Tuning the density of ZnCu2SiTe4 (I-42m) by strain along [110] under uniaxial stress

At which strain along [110] under uniaxial stress does the density of ZnCu2SiTe4 (I-42m) come to 5.715 g/cm³? The tolerance is 0.003 g/cm³. Runs are done with HSE06 in VASP. The available settings are -3, -1.5, 0, +1.5 and +3 %. No others can be run.

The first run is at 0 %. It gives 5.645 g/cm³. The value so far is too low. It is known that stretching a crystal usually lowers its density. So the next setting is -1.5 %. It gives 5.706 g/cm³.

The value moved toward the target but did not reach it. -3 %, further on, gives 5.713 g/cm³. This is close enough. The search is complete after three runs.

All runs are listed below in the order they were made.

| strain (%) | density (g/cm³) |
|---|---|
| 0 | 5.645 |
| -1.5 | 5.706 |
| -3 | 5.713 |